Out of 9 crystals that contain arsenic, I want one whose transverse speed of sound comes to 2.072 km/s within 0.070 km/s. The calculations use HSE06 in VASP 6.6.1, and I do them for one candidate at a time.

The mean atomic mass is already known for every candidate and is listed below.

```
candidate       structure  mean atomic mass (u)
NbRuAs       half-Heusler                  89.6
B2AsN               P-4m2                  27.6
CaMg2AsP             P3m1                  38.9
CsZnAs              P-6m2                  91.1
GaInCdSiAs4           I-4                  78.1
B2SbAs              P-4m2                  54.6
MgSiAs2             I-42d                  50.6
Li2Mg2BiAs          P-4m2                  57.7
Cd2Si2SbAs3            C2                  78.4
```

Earlier results for crystals that contain arsenic show that those with a higher mean atomic mass mostly have a lower transverse speed of sound. This relation guides the choice among the candidates. Starting with B2SbAs, I obtain a transverse speed of sound of 4.393 km/s. Above the target, so next comes NbRuAs, whose mean atomic mass is higher at 89.6 u. It gives 3.066 km/s. That is too high, so the next candidate should have a higher mean atomic mass. I chose CsZnAs, whose mean atomic mass is 91.1 u. It gives 2.108 km/s. That is within tolerance of the target, so this is the crystal the search was for.